For ZrTi2Pb3O9 (Pm), which biaxial strain in the (010) plane brings the density to 7.309 g/cm³? We accept a result within 0.010 g/cm³. Calculations are done with PBE, using VASP 6.6.1. Runs are possible only at -0.8, 0, +0.8 and +1.6 %.

The first run is at 0 %. It gives 7.337 g/cm³.

The value so far is too high. Since stretching a crystal usually lowers its density, the next setting is +1.6 %. It gives 7.192 g/cm³.

The results at 0 % and +1.6 % bracket the target. We try +0.8 %, which lies between them. The value is 7.264 g/cm³.

We stop here with no setting found. The results for 0 % and +0.8 % lie on either side of 7.309 g/cm³, and no setting lies between them. Both miss the tolerance. The closest result is 7.337 g/cm³, from 0 %. The target would be reached at about +0.31 % on a straight line.